This entry records the search for the biaxial strain in the (100) plane at which the band gap of BaCaTi2O6 (Pmm2) reaches 2.818 eV, within 0.020 eV. Each run is a PBEsol+U calculation performed in VASP. The crystal structures had been relaxed with HSE06 before these calculations were performed. Calculations are available only at the following settings: -2.4, -1.2, 0, +1.2 and +2.4 %.

The initial setting is +1.2 %, and the corresponding result is 2.689 eV.
This is below the target. Since a single run does not show which direction to take, a second run is made at 0 %. It gives 2.574 eV.
A linear estimate based on the last two results places the target near +2.5 %. The closest setting that can be used is +2.4 %, and it yields 2.818 eV.
The result is within the tolerance, so no further run is needed. In total, three runs were made.

The table that follows gathers all of the runs described above, in their original order.

```
strain (%)	band gap (eV)
1.2	2.689
0	2.574
2.4	2.818
```